**Control of transverse strain in Sc2GeTe2Se2 (Imm2) by strain along [010] under uniaxial stress**

For Sc2GeTe2Se2 (Imm2), the strain along [010] under uniaxial stress is varied until the calculated transverse strain equals 0.066 % within 0.010 %. All runs use PET-OMAD-S in UPET 0.3.1. Calculations are available only at the following settings: -1, -0.5, +0.5 and +1 %.

At +0.5 %, the initial run gives -0.073 %. The value so far is too low. Since a crystal that is stretched in one direction usually shrinks across it, the next run uses -0.5 %, which gives 0.067 %. This is within the tolerance of the target, and the search ends. Interpolated between the runs, the setting for exactly 0.066 % is about -0.493 %.